We want to find the pressure at which the lattice parameter c of LiCl (wurtzite) comes to 6.090 Å, to within 0.010 Å, and use PBE calculations in GPAW 26.7.0 for this purpose. It is worth keeping in mind that the runs are limited to a fixed set of settings, namely 0, 1, 2, 3 and 4 GPa.

At 0 GPa, the starting point, the result is 6.285 Å. Our current result is too high. We know from physics that pressure usually shortens the lattice parameters. This points to 1 GPa as the next setting, and the calculation gives 6.201 Å. A linear estimate based on the last two runs places the target at roughly 2.3 GPa. At 2 GPa, the closest setting we can use, the result is 6.127 Å. We continue in the same direction to 4 GPa, since the last step did not go far enough, and obtain 5.995 Å. The linear estimate from the last two runs is about 2.6 GPa. The nearest available setting is 3 GPa, and there the value is 6.059 Å. The settings 2 GPa and 3 GPa are neighbours in the available range, and the target of 6.090 Å lies between their results, yet neither result falls within the tolerance. The closer of the two is 3 GPa, with 6.059 Å. A straight line between the two results reaches the target at about 2.5 GPa.